Which of these 10 crystals of space group I4mm reaches a linear thermal expansion coefficient at 300 K of 28.17 ×10⁻⁶/K? A miss of up to 0.60 ×10⁻⁶/K is allowed. We compute the linear thermal expansion coefficient at 300 K of one candidate after another, using PBEsol in VASP 6.6.1. We start from known values. Earlier calculations give the bulk modulus listed here for each candidate.

```
candidate	bulk modulus (GPa)
K4Li4Se3S	26.91
ZrHf2C2N	261.18
K4Mg4SbP3	28.43
ZrIrSi3	161.18
HfTaNbC3	306.51
Ti2NbCN2	297.17
LaIrSi3	134.39
SnPb2Se2S	55.54
Hf2NbCN2	289.89
CaIrSi3	119.72
```

Among crystals of space group I4mm, a higher bulk modulus mostly goes with a smaller linear thermal expansion coefficient at 300 K. We use this to choose the next candidate.

The first candidate is K4Mg4SbP3. Its linear thermal expansion coefficient at 300 K comes out at 21.06 ×10⁻⁶/K.

The value falls short. We choose K4Li4Se3S next, since its bulk modulus, 26.91 GPa, is lower. It gives 27.82 ×10⁻⁶/K.

That is the crystal we wanted. It took two runs.